We searched among 10 crystals of space group P-4m2 for one with a mean nearest-neighbour distance of 2.74 Å, within 0.02 Å, calculating the mean nearest-neighbour distance of one candidate at a time with PBE+D3(BJ) in GPAW. Before any runs were made, the mean atomic mass of every candidate was available, and the table listed it.

```
candidate  mean atomic mass (u)
CdHgI2Br2                121.10
GaInP2                    61.62
GaAlP2                    39.66
MgHgBr4                   90.75
LiAlI4                    90.25
ZnCuS2                    48.26
GaInAs2                   83.60
GaInSb2                  107.02
ZnCuCl4                   45.12
GaInBi2                  150.63
```

Earlier data on crystals of space group P-4m2 showed a higher mean atomic mass mostly paired with a larger mean nearest-neighbour distance. The next candidate was chosen with this in mind. The first candidate was GaInAs2, whose mean nearest-neighbour distance came out as 2.53 Å. The last value fell short of the target, so CdHgI2Br2, with its higher mean atomic mass of 121.10 u, was calculated next, giving 2.74 Å. This crystal met the target within the tolerance, and the search ended after two runs.